One candidate at a time, the bulk modulus of 8 crystals that contain germanium is calculated with PBE in CP2K until one comes to 91.5 GPa, within 4.0 GPa.

The table lists the volume per atom of every candidate, taken from earlier calculations.

| candidate | structure | volume per atom (Å³) |
|---|---|---|
| Si3Ge4Sn | P-43m | 23.83 |
| GeSnPb2 | R3m | 36.95 |
| ZrSi2Ge2C | Imm2 | 19.13 |
| GeC | rock salt | 10.83 |
| SiGe5N8 | F-43m | 10.08 |
| SiGe2 | Pmn2_1 | 22.73 |
| Si2GeSn | Fmm2 | 26.33 |
| Si4GeC | P3m1 | 17.46 |

For crystals that contain germanium, previous results link a larger volume per atom to a lower bulk modulus in most cases, which informs the next choice.

Run 1 is GeC. Its bulk modulus is 152.4 GPa. This is too high, so the next candidate has a larger volume per atom: ZrSi2Ge2C, with 19.13 Å³. It gives 90.8 GPa. This crystal meets the criterion, so no further candidates are checked.